**Share of S replaced by Se as a control on the formation energy of ZnCd4S5 (Cm)**

The task was to find the share of S replaced by Se that brought the formation energy of ZnCd4S5 (Cm) to -0.605 eV/atom, within 0.004 eV/atom. Calculations were done with PET-OMAD-S in UPET 0.3.1. Runs were possible only at 0, 20, 60, 80 and 100 %.

The first run, at 20 %, gave -0.645 eV/atom. The value was below the target, and the direction was not yet known, so we tried 80 % next. This gave -0.592 eV/atom. A straight line through the last two runs reached the target at about 65 %. The nearest available setting was 60 %, which gave -0.607 eV/atom. That result lay close enough to the target of -0.605 eV/atom, so no further runs were made.